### Screening crystals of two elements for a target elastic constant C44

Which of 12 crystals of two elements reaches an elastic constant C44 of 231 GPa, within 9 GPa? r2SCAN calculations in VASP 6.6.1 test one candidate at a time.

The table lists the volume per atom of each candidate, as known from earlier calculations.

```
candidate,structure,volume per atom (Å³)
GaF3,R-3c,11.5
CrB3,R-3m,7.9
GaGe,zinc blende,23.3
SiC,rock salt,8.2
PbO,rock salt,17.8
BaS,rock salt,33.6
Cr2Al,I4/mmm,12.3
MnO2,Fd-3m,10.8
MnPt,P4/mmm,15.0
CaPd2,cubic Laves,18.9
LuH2,fluorite,10.3
VO,Pm-3m,9.9
```

Since a larger volume per atom has mostly meant a lower elastic constant C44 for crystals of two elements in earlier results, the next candidate is picked by its volume per atom.

MnPt comes first. Its elastic constant C44 is 109 GPa.

To go up, the next choice is CrB3, whose volume per atom of 7.9 Å³ is smaller. It gives 233 GPa.

This crystal fits the target, so the search stops here.